## Selection of crystals that contain tungsten by maximum atomic spin moment

Calculations with PBEsol in SIESTA 5.4.2 are made, one candidate after another, to find which of 10 crystals that contain tungsten reaches a maximum atomic spin moment of 2.57 μB within 0.07 μB.

For each of the candidates, the density of states near the Fermi level is already known from previous calculations and is shown below.

```
candidate	structure	DOS within 0.2 eV of the Fermi level (states/eV per atom)
Co6WMo	P-6m2	0.8
HfFe2W	P4/mmm	0.8
FeW3	Fm-3m	0.6
FeWSn2	P2_1	0.8
Sr2CoWO6	Fm-3m	0.4
CrWCN	I-4m2	0.6
NbCo4W	F-43m	1.7
MnWAsP	P3m1	0.5
CoW	R-3m	1.1
TiAl3Co3W	P-4m2	1.0
```

The choice follows a trend seen in earlier results for crystals that contain tungsten, in which a higher density of states near the Fermi level mostly goes with a smaller maximum atomic spin moment.

FeWSn2 is calculated first and gives 2.10 μB. Being too low, this result points to a crystal with a lower density of states near the Fermi level. The choice falls on FeW3 (0.6 states/eV per atom), which yields 1.96 μB. The outcome for FeW3 departs from what the density of states near the Fermi level would suggest, moving away from the target. With this in mind, the search is continued. A lower density of states near the Fermi level is called for, as the last value was too low. For Sr2CoWO6, with a density of states near the Fermi level of 0.4 states/eV per atom, the calculation gives 2.56 μB. This crystal is the one sought, and the search concludes after three runs.